The question is which of 16 crystals that contain oxygen has a density of 4.41 g/cm³, to within 0.10 g/cm³. We answer it with PET-OMAD-S calculations in UPET, one candidate at a time. For every candidate, the mean atomic mass is already known and appears in the following table.

| candidate | structure | mean atomic mass (u) |
|---|---|---|
| MgO | Pm-3n | 20.15 |
| HfO2 | rutile | 70.16 |
| MgZn2CdO4 | Amm2 | 41.43 |
| Zr4GeO10 | I4/mmm | 39.83 |
| SnSO4 | Cmmm | 35.79 |
| BaSrTi2O6 | Pm | 41.67 |
| Li2TaVO6 | R-3 | 34.18 |
| VGaO4 | Cmcm | 30.78 |
| LiSiBO4 | I-4 | 15.69 |
| TaSbO5 | I4mm | 54.67 |
| MgCO3 | Pnma | 16.86 |
| BaTiO3 | Amm2 | 46.64 |
| HfNbSi2O8 | P2 | 37.96 |
| ScVNO | R3m | 31.48 |
| LaAlO3 | R-3c | 42.78 |
| BPO4 | I-4 | 17.63 |

In earlier results for crystals that contain oxygen, the density is mostly higher where the mean atomic mass is higher. This guides which candidate we examine next.

A first calculation for ScVNO gives 5.40 g/cm³. To bring the value down, we select MgO, whose mean atomic mass of 20.15 u is lower, and obtain 2.29 g/cm³. The straight line through the last two results meets the target at a mean atomic mass of about 27.87 u, so VGaO4, with 30.78 u, comes next. It gives 4.44 g/cm³. The result identifies this crystal as the one sought.